Runs with PET-OMAD-S in UPET 0.3.1 are used to find the pressure at which Al (fcc) reaches a density of 3.003 g/cm³. A deviation of up to 0.030 g/cm³ is accepted. Calculations can be done for 0, 2.5, 5 and 10 GPa and for no other setting.

We start at 0 GPa. The result is 2.769 g/cm³.

So far the result is too low. Since pressure raises the density, the next run uses 2.5 GPa. The result is 2.853 g/cm³.

A straight line through the last two runs reaches the target at about 7.0 GPa. The nearest available setting is 5 GPa. It gives 2.929 g/cm³.

The direction was right, the step too short. So we continue to 10 GPa. The result is 3.057 g/cm³.

Neither 5 GPa nor 10 GPa gives a result within the tolerance. Their results lie on either side of 3.003 g/cm³. Of the two, 10 GPa comes closer, with 3.057 g/cm³. A straight line through both results meets the target at about 7.9 GPa.